**Tuning the density of Al3Ga3P4N2 (Cm) by biaxial strain in the (010) plane**

For Al3Ga3P4N2 (Cm), we look for the biaxial strain in the (010) plane that gives a density of 3.692 g/cm³ within 0.008 g/cm³. The density is calculated with LDA, using VASP 6.6.1. Runs can be done at -1.6, -0.8, 0, +0.8 and +1.6 %, and at no other setting.

Run 1 is at -0.8 % and gives 3.729 g/cm³. The next run uses +0.8 % and gives 3.655 g/cm³. This choice follows from two facts: the value so far is too high, and stretching a crystal usually lowers its density.

The linear estimate from the last two runs is about 0.00 %. At 0 %, the nearest available setting, the result is 3.693 g/cm³. No further runs are needed, because this value is within the tolerance. In total, the search took three runs.